# Biaxial strain in the (100) plane required for a given density of TiVO4 (Pnc2)

Target: a density of 4.49 g/cm³ for TiVO4 (Pnc2), within 0.01 g/cm³. Variable: biaxial strain in the (100) plane. Method: MACE-MPA-0 in MACE. The settings at which a run can be performed are -3.6, -2.4, -1.2 and 0 %, and no intermediate values are available.

At 0 %, the first calculation yields 4.30 g/cm³. -1.2 % is chosen next because the value so far is too low and stretching a crystal usually lowers its density. It gives 4.36 g/cm³. Fitting a straight line to the last two results puts the target near -3.8 %. The run is made at -3.6 %, the nearest available setting, and gives 4.49 g/cm³. The value is within the tolerance. The search ends.